This search goes through 11 nitrogen-doped crystals that contain oxygen, calculating one substitution energy at a time with PBEsol in the unnamed plane-wave code, until one comes within 0.10 eV of 2.80 eV. We start from the change in volume per atom of each candidate, which earlier calculations have already provided:

| candidate | crystal structure | defect | change in volume (%) |
|---|---|---|---|
| SrRuO3 | Imma | N-doped, cell of 30 atoms | 0.0 |
| CuPb2TeO6 | I4/m | N-doped, cell of 50 atoms | 0.7 |
| Y2Ti2O7 | Fd-3m | N-doped, cell of 44 atoms | 0.5 |
| NbVIr2O8 | Pmmm | N-doped, cell of 24 atoms | 0.1 |
| GeSnO4 | P2/c | N-doped, cell of 24 atoms | 1.0 |
| Ni3TeO6 | R3 | N-doped, cell of 40 atoms | -0.4 |
| Ti2O | CdI2 type | N-doped, cell of 27 atoms | 0.2 |
| HfTi3O8 | Cm | N-doped, cell of 36 atoms | 0.6 |
| TaSbO5 | Pm | N-doped, cell of 28 atoms | 0.3 |
| Sr2ZrHfO6 | I4/m | N-doped, cell of 40 atoms | 0.5 |
| HfTiO4 | P2_1/m | N-doped, cell of 48 atoms | 0.3 |

The choice of candidate is guided by earlier results for nitrogen-doped crystals that contain oxygen, in which a larger change in volume per atom mostly came with a higher substitution energy.

The first candidate is N-doped TaSbO5, with a substitution energy of 4.55 eV. Since the result is above the target, we look for a smaller change in volume per atom. N-doped SrRuO3, at 0.0 %, gives 2.15 eV. From a linear estimate, a change in volume per atom of about 0.1 % should hit the target. Of the remaining crystals, N-doped NbVIr2O8 is closest at 0.1 %, and its result is 2.75 eV. Since this is close enough to 2.80 eV, we have found the crystal and stop here after three runs.